We look for an ionisation energy of 6.466 eV, within 0.100 eV, among 9 films with (100) faces. One crystal is calculated at a time. The method is PBE, and the program is SIESTA 5.4.2. The crystal structures were relaxed with r2SCAN before these calculations.

Previously calculated values of the band gap are shown below. Each row is one candidate.

```
candidate        crystal structure    film  band gap (eV)
HfTiO4(100)                   Pmma   3.9 Å            2.7
Sr4CoCuN4(100)                C2/m   6.2 Å            0.2
LaTaSiGeO8(100)              I-4m2   3.5 Å            1.8
ZnHg2TeS2(100)                Imm2   4.3 Å            2.0
CuSbS2(100)                   Pnma   6.0 Å            0.3
ScIn2N3(100)                Cmc2_1  16.0 Å            1.3
MgSb2O6(100)              P4_2/mnm   7.1 Å            1.9
ZrGeO4(100)                   Cmmm   9.8 Å            0.5
BaTeS2(100)                P-42_1m  10.8 Å            1.0
```

For films with (100) faces, earlier data link band gap and ionisation energy. A larger band gap mostly comes with a higher ionisation energy. The search follows this link.

Candidate one is MgSb2O6(100). Its calculated ionisation energy is 8.072 eV. The result is above the target. The next candidate should have a smaller band gap. That is BaTeS2(100), at 1.0 eV, which gives 5.052 eV. The linear estimate for the band gap is about 1.4 eV. Of the remaining crystals, ScIn2N3(100) is closest, at 1.3 eV. The value is 5.284 eV. The value falls short of the target. The search moves to a larger band gap. LaTaSiGeO8(100) has 1.8 eV and gives 6.478 eV. This crystal meets the target. No further candidates were checked.